For Al5In2Sb6As (Cm), I searched for the share of Sb replaced by P that gives a lattice parameter b of 4.03 Å within 0.02 Å, using PBEsol in the unnamed code. There are no runs outside 0, 33.3, 50, 83.3 and 100 %, so intermediate settings cannot be checked.

First run, at 33.3 %: 4.23 Å. Above the target, and one run cannot tell which way to move. At 50 %: 4.17 Å.

The last two runs, joined by a straight line, reach the target at roughly 89 %. At 83.3 %, the nearest possible setting, the result is 4.04 Å. The target was 4.03 Å, and this result is within the tolerance, which ends the search.